Which of 13 crystals of four elements has a minimum direct gap of 2.97 eV, within 0.10 eV? Candidates are calculated one after another with rVV10 in VASP 6.6.1. The crystal structures had been relaxed with r2SCAN before these calculations.

The table lists the candidates with their known mean atomic masses.

\begin{tabular}{lrr}
\hline
candidate & structure & mean atomic mass (u) \\
\hline
SrHfAl2O6 & R32 & 42 \\
K2AgSbBr6 & Fm-3m & 79 \\
LaScAl2O6 & P-3m1 & 33 \\
Sr2TiSnO6 & P4/mmm & 44 \\
Al2GaIn2N5 & R3m & 42 \\
YScSi2O7 & C2 & 27 \\
Al2GaIn2P5 & R3m & 51 \\
Mg2ZnCdTe4 & Cm & 92 \\
Mg2ZnCdS4 & Cm & 44 \\
BaCaSn2O6 & P4/mmm & 51 \\
AgHgAsS3 & Cc & 80 \\
GaInCdO4 & R3m & 52 \\
Sr2ZrSnO6 & Fm-3m & 48 \\
\hline
\end{tabular}

Earlier results for crystals of four elements show that those with a higher mean atomic mass mostly have a smaller minimum direct gap. This guides the choice among the candidates.

Starting with GaInCdO4 gives 0.70 eV. The value is below the target. A candidate with a lower mean atomic mass, YScSi2O7 at 27 u, gives 4.74 eV. Too high a value calls for a higher mean atomic mass. The candidate Al2GaIn2P5, with 51 u, is calculated next and gives 0.97 eV. With the result too low, LaScAl2O6 is chosen for its lower mean atomic mass of 33 u. It returns 3.77 eV. Since the result exceeds the target, Sr2TiSnO6 follows, its mean atomic mass being higher at 44 u. The result is 2.99 eV. Here the crystal that was looked for is found, and no further candidates are needed.